### Data on Zn2TeS (P-4m2): volume per atom versus biaxial strain in the (110) plane

The search described below seeks the biaxial strain in the (110) plane at which Zn2TeS (P-4m2) has a volume per atom of 23.23 Å³, within 0.02 Å³, with every run done with PET-OMAD-S in UPET 0.3.1. Runs are available at -2.25, -1.5, -0.75 and 0 % and at no other settings, which means the setting in question can only be one of these.

The first run, at 0 %, gives 23.37 Å³. It is known that stretching a crystal usually gives it more volume. With the current value too high, this pointed the search toward -0.75 %, and the run there gave 23.22 Å³.

Since the value is within the tolerance, the search ends at this run, having used two runs in total. Interpolated between the runs, the setting for exactly 23.23 Å³ comes to about -0.700 %.